**Finding the biaxial strain in the (001) plane that gives Y2Mn2O7 (Fd-3m) the wanted in-plane stress**

At which biaxial strain in the (001) plane does the in-plane stress of Y2Mn2O7 (Fd-3m) reach 5.0 GPa, within 0.5 GPa? To answer this, we ran SevenNet-l3i5 calculations in SevenNet 0.13.0. Runs exist for -1.5, -0.75, +0.75 and +1.5 % and for no other settings.

At -0.75 %, the first result is -2.5 GPa. So far the result is too low. We know that more stretching needs more tensile stress, so the search moves to +0.75 %. That run gives 2.4 GPa. Going by a straight line through the last two runs, the target should be at about +1.55 %. Running at the nearest setting, +1.5 %, gives 4.7 GPa. That counts as a match for the target, and the search ends here after three runs.